From 11 crystals of space group Amm2, find one with a maximum zone-centre phonon frequency without LO shift of 414.0 cm⁻¹, to within 20.0 cm⁻¹. Candidates are calculated singly with GFN1-xTB in tblite. Known mean nearest-neighbour distances of the candidates, from earlier calculations, are listed below.

| candidate | mean nearest-neighbour distance (Å) |
|---|---|
| Al4SbP3 | 2.39 |
| Al4AsP3 | 2.39 |
| HfSi3C4 | 1.95 |
| Ge7C | 2.30 |
| B4AsP2N | 1.81 |
| AlGa3SbAs3 | 2.50 |
| GaAl3As4 | 2.43 |
| Al4BiP3 | 2.49 |
| Ge5C3 | 2.03 |
| ZrSi3C4 | 1.96 |
| RhRu11 | 2.68 |

Earlier results for crystals of space group Amm2 show that those with a larger mean nearest-neighbour distance mostly have a lower maximum zone-centre phonon frequency without LO shift. This guides the choice of the next candidate.

Candidate one, Al4BiP3, has a maximum zone-centre phonon frequency without LO shift of 345.3 cm⁻¹. Below the target: a smaller mean nearest-neighbour distance is needed, and Al4SbP3, at 2.39 Å, gives 415.7 cm⁻¹. Match found. The search is complete after two runs.